CaO (rock salt): the biaxial strain in the (001) plane needed for a wanted maximum zone-centre phonon frequency without LO shift

At which biaxial strain in the (001) plane does the maximum zone-centre phonon frequency without LO shift of CaO (rock salt) reach 308.4 cm⁻¹, within 2.0 cm⁻¹? I answer this with PBEsol+D4 calculations in the unnamed code. The settings I can compute are limited to 0, +1, +2 and +3 %.

At 0 %, the result is 280.1 cm⁻¹.

My first run used the setting at one end of the range, and its result came out too low. That leaves only settings on one side, so I ran +1 % next, which gives 295.3 cm⁻¹.

A linear estimate from the two latest runs gives about +1.9 %. The closest setting I can use is +2 %. It gives 309.2 cm⁻¹.

It matches the target of 308.4 cm⁻¹ within the tolerance. Search complete.

Table of runs, in order of execution:

```
strain (%)  max. phonon at Γ, no LO shift (cm⁻¹)
0                                          280.1
1                                          295.3
2                                          309.2
```